To locate the biaxial strain in the (001) plane giving a volume per atom of 22.67 Å³ (within 0.02 Å³) for AgGaS2 (I-42d), a series of PBE calculations was run in GPAW. The grid of settings comprised 0, +1, +2 and +3 % only.

Starting at 0 %, we obtained 22.34 Å³. The value obtained so far was too low. Since stretching a crystal usually gives it more volume, the next run used +2 %, which gave 22.58 Å³.

A linear estimate from the last two runs placed the target near +2.8 %, so the next run was made at +3 %, the closest available setting. It gave 22.68 Å³. The value was within the tolerance, and the search was complete after three runs.